Our question concerns SiO2 (rutile): what pressure brings its density to 4.60 g/cm³, give or take 0.01 g/cm³? To find out, we run non-SCC DFTB calculations in DFTB+. For this task, the runs have been set up at 0, 4, 8 and 16 GPa and at no other settings.

Our first run is at 0 GPa, and it comes out at 4.45 g/cm³. Since the value is too low and pressure raises the density, there is no need to test settings on the other side. The next run, at 4 GPa, produces 4.49 g/cm³.

A straight line through the last two runs reaches the target at about 15.0 GPa. The nearest available setting is 16 GPa, and it gives 4.60 g/cm³. Since the value now falls within the tolerance, no further runs are needed, and the search finishes after three runs.

Here are all the runs from this section, listed in the order they were carried out.

```
pressure (GPa)	density (g/cm³)
0	4.45
4	4.49
16	4.60
```